At which pressure does the change in volume per atom of TaVO5 (Pm) come to -13.8 %, within 0.6 %? We settle this by calculations with PET-OMAD-S in UPET. Calculations are available only at the following settings: 5, 10, 15 and 20 GPa.

Starting at 20 GPa, the result is -16.2 %. The opening run was placed at the edge of the range of settings. Its result fell short of the target, which leaves only the settings on one side to explore. Moving to 10 GPa gives -10.6 %. The last two runs, joined by a straight line, suggest about 15.7 GPa. We therefore try 15 GPa, the nearest available setting, which gives -14.0 %. That is close enough to the target of -13.8 %, and the search stops.